The question is at which biaxial strain in the (0001) plane the minimum direct gap of SiO2 (P3_121) reaches 8.26 eV, within 0.01 eV. Calculations with mBJ in VASP are used to answer it. The crystal structures were relaxed beforehand with PBE. Calculations are available only at 0, +1.5, +3 and +4.5 %.

The search begins at 0 %, which yields 8.50 eV.
The opening run, at an outermost setting, returned a value above the target. All remaining candidates lie on one side of it. The search continues with +1.5 %, which gives 8.47 eV.
The direction was correct, but the step was too short. The search continues at +3 %, which yields 8.44 eV.
The right direction is now known, but more is needed. The next run at +4.5 % gives 8.26 eV.
This result is within the tolerance. No further run is needed.